Among 12 films with (100) faces, I'm looking for one whose work function comes to 5.8 eV, within 0.1 eV. Method: PBEsol in VASP 6.6.1, one candidate per run. Here is the mean nearest-neighbour distance for each candidate, taken from earlier calculations.

```json
[
  {"candidate": "VO2(100)", "crystal structure": "rutile", "film": "9.1 Å", "mean nearest-neighbour distance (Å)": 1.8293},
  {"candidate": "NbAl2Ru(100)", "crystal structure": "I-4m2", "film": "7.9 Å", "mean nearest-neighbour distance (Å)": 2.5821},
  {"candidate": "ZrTi5N6(100)", "crystal structure": "C2/m", "film": "6.4 Å", "mean nearest-neighbour distance (Å)": 2.0804},
  {"candidate": "Ni2Pd(100)", "crystal structure": "Immm", "film": "3.9 Å", "mean nearest-neighbour distance (Å)": 2.4033},
  {"candidate": "W2MoSi6(100)", "crystal structure": "C2/m", "film": "7.8 Å", "mean nearest-neighbour distance (Å)": 2.5352},
  {"candidate": "NaNiO2(100)", "crystal structure": "C2/m", "film": "10.1 Å", "mean nearest-neighbour distance (Å)": 1.9702},
  {"candidate": "TiW4(100)", "crystal structure": "C2/m", "film": "12.8 Å", "mean nearest-neighbour distance (Å)": 2.6156},
  {"candidate": "WMoB2(100)", "crystal structure": "I-4m2", "film": "6.2 Å", "mean nearest-neighbour distance (Å)": 2.0417},
  {"candidate": "LaOs2Si2(100)", "crystal structure": "I4/mmm", "film": "4.2 Å", "mean nearest-neighbour distance (Å)": 2.5299},
  {"candidate": "TiNiSi2(100)", "crystal structure": "Pmmn", "film": "7.7 Å", "mean nearest-neighbour distance (Å)": 2.3317},
  {"candidate": "CoPd(100)", "crystal structure": "Pmmn", "film": "9.2 Å", "mean nearest-neighbour distance (Å)": 2.4330},
  {"candidate": "MnCoAs(100)", "crystal structure": "Pmm2", "film": "5.3 Å", "mean nearest-neighbour distance (Å)": 2.3498}
]
```

Past results on films with (100) faces point one way. A larger mean nearest-neighbour distance usually comes with a smaller work function, and that helps decide what to try.

First candidate: LaOs2Si2(100). Its work function comes out at 4.2 eV.

Too low. Going to a smaller mean nearest-neighbour distance, I picked NaNiO2(100) (1.9702 Å), which gives 5.2 eV.

The result is below the target, so the next candidate should have a smaller mean nearest-neighbour distance. VO2(100) has 1.8293 Å and comes out at 5.7 eV.

That is the one. Finished after three runs.